# Electron affinity as a selection criterion for sheets that contain sulfur

A crystal is sought among 12 sheets that contain sulfur whose electron affinity lies within 0.07 eV of 5.91 eV. The candidates are calculated in turn with HSE03, run in VASP. All calculations used structures previously relaxed with PBE.

Earlier calculations have already determined the band gap of each candidate. These values are listed here.

```
candidate   band gap (eV)
HfSn3SeS7           1.279
ZrTiPtS6            1.529
SnS2                2.196
HfSnS4              0.983
Zr2Se3S             1.474
ZrSn2S6             1.583
Sb2S3               1.649
CrSBr               1.561
Zr3Se5S             1.141
Cr3CoS4Br4          1.164
TiSn3SeS7           1.084
Sn2SeS              1.476
```

For sheets that contain sulfur, earlier results suggest that a larger band gap usually comes with a smaller electron affinity, so the choice follows that trend.

For HfSnS4, chosen first, the result is 6.16 eV. The last value is too high. Choosing a larger band gap leads to TiSn3SeS7, with a band gap of 1.084 eV, which gives 5.87 eV. Since this value is within the tolerance of the target, the crystal is the one sought, found after two runs.